Our question is which of 9 crystals that contain sodium has an elastic constant C33 of 41.1 GPa, allowing a tolerance of 5.0 GPa. We calculate the elastic constant C33 with PBEsol in Quantum ESPRESSO, one candidate after another.

Earlier calculations have already provided the formation energy for every candidate, as shown in the table below.

```
candidate  structure  formation energy (eV/atom)
NaPN2          I-42d                       -0.77
NaSrP         P4/nmm                       -0.63
NaGaSe2        I-42d                       -0.82
Na2HgO2       I4/mmm                       -1.11
NaSnAs        P6_3mc                       -0.31
NaMgSb        P4/nmm                       -0.51
NaInF4          R-3m                       -2.61
NaInF2          R-3m                       -2.12
NaHgF2          R-3m                       -1.74
```

For crystals that contain sodium, earlier results suggest that a higher formation energy usually goes together with a lower elastic constant C33. This gives us a useful hint about which candidate to try next.

The first candidate is NaHgF2, and the calculation gives an elastic constant C33 of 158.7 GPa. The result is too high. Following our rule, we turn to NaSnAs, which has a higher formation energy of -0.31 eV/atom, and obtain 36.6 GPa. Since this result falls within the tolerance, we have found the crystal that matches 41.1 GPa, after two runs.